Among 16 crystals that contain selenium, one is sought whose maximum zone-centre phonon frequency without LO shift equals 323.52 cm⁻¹ within 10.00 cm⁻¹. The candidates are calculated one after the other with MACE-MPA-0+D3(BJ) in MACE 0.3.16. Earlier calculations give the following values of volume per atom for the candidates.

| candidate | structure | volume per atom (Å³) |
|---|---|---|
| AlIn2Se3 | P1 | 28.54 |
| Sn2SeS3 | P3m1 | 23.33 |
| GaIn3Se4 | Pm | 28.78 |
| Sb3AsTe5Se | Cm | 29.33 |
| BiSb3Te4Se2 | Cm | 30.48 |
| CsNaSeO4 | P-3m1 | 17.68 |
| GaInTeSe | P-6m2 | 29.64 |
| Sn3Se2S4 | P-1 | 23.23 |
| W2MoSe2S4 | Cm | 18.47 |
| Ga4Te2SeS | Pm | 26.13 |
| Ga3In5Se8 | P3m1 | 28.06 |
| Hf2SeS3 | P3m1 | 22.31 |
| Hg4Te3Se | R3m | 33.98 |
| As2Se2S | Cm | 23.57 |
| Mo4SeS7 | Cm | 18.04 |
| Bi5SbTe8Se | Cm | 32.94 |

The choice is guided by earlier results for crystals that contain selenium: where the volume per atom is larger, the maximum zone-centre phonon frequency without LO shift mostly takes a smaller value.

The first candidate is BiSb3Te4Se2, whose maximum zone-centre phonon frequency without LO shift comes out as 178.65 cm⁻¹. To raise the result, the search moves to a smaller volume per atom: Ga4Te2SeS, with 26.13 Å³, gives 280.85 cm⁻¹. The last two results suggest, by a linear estimate, a volume per atom of about 24.31 Å³. As2Se2S is closest among those left, at 23.57 Å³. It yields 312.10 cm⁻¹. The last two results, joined by a straight line, point to a volume per atom of about 22.63 Å³. The nearest candidate left is Hf2SeS3 (22.31 Å³), which gives 326.62 cm⁻¹. As this agrees with the target value of 323.52 cm⁻¹ within the tolerance, this crystal is the one sought.